### Target mean nearest-neighbour distance in crystals of space group I4/mmm

Which of 14 crystals of space group I4/mmm has a mean nearest-neighbour distance of 3.0078 Å, within 0.0500 Å? We calculate the mean nearest-neighbour distance for one candidate at a time with r2SCAN in VASP 6.6.1. Candidates and their known mean atomic mass:

```
candidate   mean atomic mass (u)
Rb5Cd2As3                     88
Zn3Ge                         67
Ca2ZnN2                       35
Cs2Cd2I5Br                   121
Sn5Te4Se                     118
Cu2Pt                        107
Al3Sn                         50
Li2Ta2CdO7                    50
Sn2Pb2Se3S                   115
Ta3Pt4                       189
Al3Ru2                        57
Gd2CuO4                       63
Sc2SO2                        31
Ti3Bi4O12                     62
```

In earlier results for crystals of space group I4/mmm, the mean atomic mass and the mean nearest-neighbour distance mostly rise together. A higher mean atomic mass points to a larger mean nearest-neighbour distance. This guides the search. First we calculate Sn5Te4Se. The mean nearest-neighbour distance is 3.1063 Å. This is too high. So a crystal with a lower mean atomic mass is next: Cu2Pt, with 107 u. It gives 2.5234 Å. Linear estimate: a mean atomic mass of about 116 u. Nearest remaining candidate: Sn2Pb2Se3S (115 u). Result: 2.9973 Å. This crystal meets the target of 3.0078 Å. The search ends here.